## A crystal with the wanted Debye temperature among crystals that contain selenium

The aim is to find, among 12 crystals that contain selenium, one with a Debye temperature of 290.00 K, within 4.00 K. We calculate the Debye temperature for one candidate at a time with Stillinger-Weber in LAMMPS 22 Jul 2025. The candidates and their known values of mean atomic mass are listed below.

```
candidate     structure  mean atomic mass (u)
Zn4Te3Se             Pm                    90
ZnCd3Te2SeS        Pmm2                    96
Cd5HgSe6           P31m                   103
Hg5TeSe4          I-4m2                   145
ZnCd2HgSe2S2         Pm                    89
ZnCd5Se3S3         P3m1                    80
Zn2Cd5Se6S          R3m                    86
Zn2CdTe2Se         P3m1                    96
Cd2Hg3Te4Se          Cm                   142
Hg5SeS4             R3m                   121
Cd3HgTeSeS2        Amm2                   101
ZnHgSe2           P-4m2                   106
```

Among crystals that contain selenium, a higher mean atomic mass has mostly gone with a lower Debye temperature in earlier results, and the search uses that as a guide. We start with Hg5TeSe4, which gives 157.12 K. Since that is too low, we pick ZnCd5Se3S3, whose mean atomic mass is lower at 80 u. Its result is 292.20 K. This crystal is the one we were after, and the search ends.